### The volume per atom of AlGa6Sb7 (R3m) as a function of the strain along [0001] under uniaxial stress

The task is to find the strain along [0001] under uniaxial stress that brings the volume per atom of AlGa6Sb7 (R3m) to 30.36 Å³, within 0.02 Å³. Each run is a calculation with PBE in VASP. The choice of setting is limited. A run can be made at 0, +0.8, +1.6 and +2.4 % only.

The first run, at 0 %, gives 30.04 Å³.

So far the result is too low. It is known that stretching a crystal usually gives it more volume. The search therefore moves to +1.6 %. The value there is 30.35 Å³.

The target of 30.36 Å³ is thus met. The search required two runs.